Runs with RPBE in SIESTA are to find the pressure at which the density of Cu4SiCO6 (C2) is 4.20 g/cm³, within 0.03 g/cm³. Only 0, 2, 4 and 8 GPa are available as settings.

Start at 0 GPa, giving 3.54 g/cm³. The value is too low. Since pressure raises the density, the next setting is 4 GPa, which gives 3.87 g/cm³.

A straight line through the last two results points to about 8.0 GPa. 8 GPa is the nearest setting and gives 4.18 g/cm³. The target of 4.20 g/cm³ is met within tolerance, so the search stops here.